Calculations with PBEsol in VASP 6.6.1 were used to find the biaxial strain in the (110) plane at which Ba2SnO4 (I4/mmm) has a strain normal to the plane of 2.37 %, within 0.20 %. Only -3, -1.5, +1.5 and +3 % are available as settings for these runs.

A first run was made at -1.5 % and gave 1.16 %.

It is known that a crystal that is stretched in a plane usually gets thinner across it. With the current value too low, the search was therefore moved to -3 %, where 2.38 % was found.

With this result the target of 2.37 % is reached within the tolerance, and the search was ended after two runs.